## Screening crystals of space group P6_3/mmc for a target band gap

To find a crystal among 8 crystals of space group P6_3/mmc with a band gap of 1.04 eV, within 0.09 eV, the candidates were calculated one by one with G0W0@PBE, using VASP 6.6.1. The crystal structures had been relaxed with rVV10 before these calculations were made. For all candidates, the mean atomic mass had already been established. It is listed below.

| candidate | mean atomic mass (u) |
|---|---|
| WTe2 | 146 |
| BN | 12 |
| WS2 | 83 |
| AlN | 20 |
| WO2 | 72 |
| MoTe2 | 117 |
| MoSe2 | 85 |
| WSe2 | 114 |

Among crystals of space group P6_3/mmc, earlier results had shown that a higher mean atomic mass was mostly accompanied by a smaller band gap. I used this to choose the next candidate. The calculation for WS2, the first candidate, gave 1.48 eV. The value exceeded the target, and WSe2, whose mean atomic mass of 114 u was higher, was calculated next. It gave 1.34 eV. Since the result was too high, the next candidate was chosen with a higher mean atomic mass. This was MoTe2 (117 u), which gave 0.97 eV. This was the crystal that had been sought, and the search ended there.